# Selection of a crystal from crystals of space group P-43m by its effective electron mass

A crystal with an effective electron mass of 0.14 mₑ, to within 0.03 mₑ, is to be found among 13 crystals of space group P-43m. Each candidate is calculated in turn with r2SCAN in VASP 6.6.1. All calculations were performed on structures previously relaxed with PBEsol.

The band gap of each candidate, known from earlier calculations, is listed in the following table.

```
candidate    band gap (eV)
Si3C5                1.651
Ca4Cl5F3             5.772
Si3Ge5               0.669
Nb4Co4SiGe3          1.232
Si3PbC4              2.376
Na5Li3Te4            3.043
Ge3C5                1.238
Ga3BP4               1.374
Mg4GeBr4             1.137
InB3N4               3.881
Zr3HfS8              1.280
Mg3CdO4              2.633
GaB3P4               0.562
```

For crystals of space group P-43m, earlier results indicate that the band gap and the effective electron mass mostly rise together. Candidates were therefore chosen on this basis.

Si3PbC4 is calculated first. An effective electron mass of 0.49 mₑ is obtained. With the result too high, Si3Ge5 is taken next, as its band gap of 0.669 eV is smaller. It gives 0.12 mₑ. The target 0.14 mₑ is thereby met, so this crystal was taken as the one looked for.